For Ba2HfTiO6 (P4/mmm), the pressure that gives a mean nearest-neighbour distance of 2.174 Å, within 0.002 Å, is sought with CHGNet 0.3.0 calculations in the chgnet package. Only the settings 0, 2.5, 5 and 10 GPa are available for runs.

A first calculation at 0 GPa yields 2.196 Å. Because pressure usually brings the atoms closer together, a value that is too high points to 2.5 GPa. That setting gives 2.185 Å.

On a straight line through the last two points, the target lies at about 5.0 GPa. A run at the nearest setting, 5 GPa, gives 2.175 Å. The result lies within tolerance, and the search is complete after three runs.